At which share of Pt replaced by Ni does the density of Pt (fcc) reach 9.441 g/cm³, within 0.600 g/cm³? To answer this I ran calculations with r2SCAN+rVV10 in the unnamed code. Please keep in mind that the runs are restricted to 0, 50, 75 and 100 %.

The starting point was 0 %, where the result was 21.436 g/cm³. With the extreme setting of the first run giving too high a result, every remaining candidate lay on a single side of it. Of these, 50 % was tried next, and the calculation returned 16.255 g/cm³. The direction was right, though the step was too small. A run further on, at 75 %, gave 13.110 g/cm³. The value moved toward the target without reaching it. Continuing in the same direction, the run at 100 % gave 9.364 g/cm³. With this result the target is met within the tolerance, after four runs. If one interpolates between the runs, a value of exactly 9.441 g/cm³ corresponds to about 99.5 %.